The density of Li2S (antifluorite) as the biaxial strain in the (110) plane is varied

In this exercise we ask at which biaxial strain in the (110) plane the density of Li2S (antifluorite) reaches 1.58 g/cm³, within 0.01 g/cm³. We answer the question with PBE calculations in Quantum ESPRESSO 7.5. The calculations in this exercise can only be run at the following settings: 0, +1.2, +2.4 and +3.6 %.

Our first run is at 0 %, and it comes out at 1.64 g/cm³. Since the value is too high and stretching a crystal usually lowers its density, there is no need to test settings on the other side. The next run, at +2.4 %, produces 1.58 g/cm³. That is close enough to the target of 1.58 g/cm³, and the search stops after two runs.